### Adjusting biaxial strain in its plane to reach a target electron affinity for GaSe (single layer)

The question is which biaxial strain in its plane brings the electron affinity of GaSe (single layer) to 3.667 eV, within 0.020 eV. It is answered by HSE06@PBE calculations carried out with GPAW. Structural relaxation had been carried out beforehand with PBEsol. Runs are available at -0.8, 0, +0.8 and +1.6 % and at no intermediate or further settings.

The first calculation is done at 0 % and gives 3.358 eV. Because the value is too low and one point does not give the direction, the next run is at +0.8 %. The result is 3.520 eV. A linear estimate based on the last two runs gives +1.53 %. This is rounded to the nearest available setting, +1.6 %, which gives 3.680 eV. Since this is close enough to 3.667 eV, the search is complete.

The table below lists all runs described above in the order in which they were carried out.

<table>
<tr><th>strain (%)</th><th>electron affinity (eV)</th></tr>
<tr><td>0</td><td>3.358</td></tr>
<tr><td>0.8</td><td>3.520</td></tr>
<tr><td>1.6</td><td>3.680</td></tr>
</table>